## Finding a crystal with a wanted minimum direct gap among crystals of space group Cm

Which of 12 crystals of space group Cm has a minimum direct gap of 3.35 eV, within 0.20 eV? The minimum direct gap is calculated with optB88-vdW in VASP, one candidate at a time. The crystal structures were relaxed beforehand with PBE.

Known for all candidates is the mean atomic mass, listed here:

```
candidate   mean atomic mass (u)
Si9Ge                       32.5
Hf3GeO8                     61.3
Ti3GeO8                     28.7
Ge2TeS                      76.2
Y2TaSbO8                    50.7
KScZn2F8                    30.6
GePb3TeSe3                 132.3
KScHg2F8                    53.1
KScCd2F8                    38.4
Y2GeSnO7                    43.7
KMg2ScF8                    23.7
Zn2CdSe2S                   72.2
```

Among crystals of space group Cm, a higher mean atomic mass mostly goes with a smaller minimum direct gap, according to earlier results. The choice of candidate follows this.

First up is KScZn2F8, with a result of 4.54 eV. Since the value is too high, KScHg2F8 follows, with its higher mean atomic mass of 53.1 u. The result is 2.45 eV. A straight line through the last two results puts the target at a mean atomic mass of about 43.4 u. Of those left, Y2GeSnO7 comes nearest (43.7 u), and it gives 3.35 eV. This crystal is the one that was looked for, so the search ends here.